To find which of 10 crystals of space group I4/mcm has a Young's modulus within 8.0 GPa of 253.8 GPa, I calculated the candidates in turn with r2SCAN, using the unnamed plane-wave code.

Here is the volume per atom for each candidate, taken from earlier calculations:

```
candidate,volume per atom (Å³)
Ta2Pt,17.56
In2Pt,20.49
CoGe2,13.67
Th2GaH4,13.30
SrTiO3,11.92
Hf2Co,17.79
Ta2Ni,15.45
InRuSn4,23.23
CoMo2,13.83
RuSn2,19.57
```

Among crystals of space group I4/mcm, a larger volume per atom has mostly gone with a lower Young's modulus in earlier results. I let that steer which candidate to try.

I started with Th2GaH4, whose Young's modulus came out at 166.8 GPa.

That was too low. I tried SrTiO3 next, with a volume per atom of 11.92 Å³, which is smaller, and found 258.4 GPa.

That makes this the crystal I was after, matching 253.8 GPa closely enough.